We next determine the strain along [010] under uniaxial stress that gives HfO2 (Pca2_1) a minimum direct gap of 4.56 eV, within 0.01 eV, through a series of PBEsol calculations in VASP 6.6.1. Runs are available at -3, -2, -1 and 0 % and at no other settings.

At −2 %, the starting point, the result is 4.47 eV.

The result is below the target, but from one run the direction to take is unclear. A run at −3 % gives 4.40 eV.

Following a straight line through the two most recent runs, we expect the target around −0.7 %. At −1 %, the nearest available setting, we obtain 4.52 eV.

From a straight line through the last pair of results, the target should be reached near −0.3 %. The nearest setting available to us is 0 %, and it yields 4.56 eV.

That result lies within the tolerance, and no further runs were needed. The search took four runs in total.